**Finding the biaxial strain in the (0001) plane that gives Ga3InP4 (R3m) a chosen density**

At what biaxial strain in the (0001) plane does Ga3InP4 (R3m) reach a density of 4.34 g/cm³, to within 0.02 g/cm³? Calculations with PET-OMAD-S in UPET answer this. The runs are restricted to -3, -1.5, 0, +1.5 and +3 %. No other settings can be used.

The search begins with a run at −1.5 %, giving 4.44 g/cm³. So far the result is too high, and we know that stretching a crystal usually lowers its density. That points to +1.5 % as the next setting. It gives 4.25 g/cm³. A linear estimate from the last two runs gives about +0.1 %. The nearest setting we can use is 0 %, and it yields 4.34 g/cm³. That is within the tolerance, and the search is complete.